This search targets a uniaxial stress of 4.57 GPa, within 1.00 GPa, for Ti3MoCN (Imm2), varying the strain along [010] under uniaxial stress. All runs use PBEsol in Quantum ESPRESSO 7.5. Calculations are available only at the following settings: -3, -1.5, +1.5 and +3 %.

Run 1 is made at -1.5 % and gives -5.13 GPa. It is known that more stretching needs more tensile stress. As the value was too low, the search moved to +1.5 %, and the result was 4.98 GPa. This lies within the tolerance of the target value, and the search ends here.